## MnFeCo2Ni4 (Pmm2): the biaxial strain in the (010) plane that gives a chosen density

This section asks which biaxial strain in the (010) plane gives MnFeCo2Ni4 (Pmm2) a density of 8.50 g/cm³, within 0.01 g/cm³, and answers it with PBE calculations in VASP. Calculations can be done at -0.5, 0, +0.5 and +1 % and at no other setting.

The search begins at 0 %, with a result of 8.55 g/cm³. It is known that stretching a crystal usually lowers its density. With the current value too high, the search continues at +0.5 %, which yields 8.52 g/cm³. A straight line through the last two runs reaches the target at about +0.83 %. The nearest setting available is +1 %, which gives 8.49 g/cm³. This is within the tolerance, and the search ends.